For Nb5Al2C3 (R-3m), the biaxial strain in the (0001) plane is sought at which the density equals 6.67 g/cm³ within a tolerance of 0.01 g/cm³. The calculations are done with PBEsol in VASP. Only the settings 0, +0.75, +1.5 and +2.25 % are available for the runs.

The search begins at 0 %, where the result is 6.75 g/cm³. It is known that stretching a crystal usually lowers its density. As the value so far is too high, the next setting lies on the side this indicates, and the run at +0.75 % gives 6.69 g/cm³. The last step was in the right direction but not large enough, and the next run, at +2.25 %, gives 6.58 g/cm³. The target falls between the values obtained at +0.75 % and at +2.25 %. A run at +1.5 %, between these settings, gives 6.63 g/cm³. Since +0.75 % and +1.5 % are adjacent settings whose results enclose the target of 6.67 g/cm³, and neither lies within the tolerance, no suitable setting exists. The best available is +0.75 %, giving 6.69 g/cm³. A linear estimate between the two results puts the target at about +1.00 %.